### Identifying a crystal with a required effective electron mass among crystals that contain aluminium

The aim of this search is to identify, among 15 crystals that contain aluminium, one whose effective electron mass equals 0.415 mₑ to within 0.010 mₑ. Each candidate was calculated individually with the unnamed plane-wave code at the rVV10 level.

For reference, the values of band gap obtained in earlier calculations are summarised below for all candidates.

| candidate | structure | band gap (eV) |
|---|---|---|
| AlGa4InN6 | Cmm2 | 0.658 |
| RbKAl2Br8 | Cmmm | 2.010 |
| AlGa2BP4 | Pmm2 | 0.878 |
| AlBPN | P-6m2 | 0.832 |
| Zn2Al2Se5 | P-3m1 | 0.364 |
| AlB2N3 | Fmm2 | 2.987 |
| RbKAl2Cl8 | Cmmm | 3.494 |
| RbKAl2H8 | Cmmm | 2.496 |
| Al2Si2TeS | P2/m | 0.985 |
| AlGa2InO6 | Cm | 1.879 |
| RbKAl2F8 | Cmmm | 6.805 |
| AlB2N3 | C2/m | 2.751 |
| ScAl2InN4 | P3m1 | 1.506 |
| Al2B2AsN3 | Pmm2 | 1.100 |
| AlB5P6 | P-62m | 0.469 |

Previous results for crystals that contain aluminium show a general tendency for the effective electron mass to be larger when the band gap is larger, and candidates were chosen with this in mind. The first calculation, for AlB5P6, yields an effective electron mass of 0.303 mₑ. The result is under the target, so we moved to RbKAl2Br8, a crystal with a larger band gap (2.010 eV). Its value is 0.306 mₑ. Since the result is too low, a candidate with a larger band gap was selected, namely RbKAl2Cl8 (3.494 eV), which gives 0.457 mₑ. Joining the last two points by a straight line suggests a band gap of roughly 3.081 eV. We therefore calculated AlB2N3 (Fmm2) (2.987 eV), the closest of those left, obtaining 0.650 mₑ. For AlB2N3 (Fmm2), the value departs from the target instead of approaching it. The band gap alone therefore does not account for the trend. As the result exceeds the target, we turned to RbKAl2H8, whose band gap is smaller (2.496 eV). The calculated value is 0.418 mₑ. The search thus ends with this crystal, whose value agrees with the target of 0.415 mₑ within the tolerance.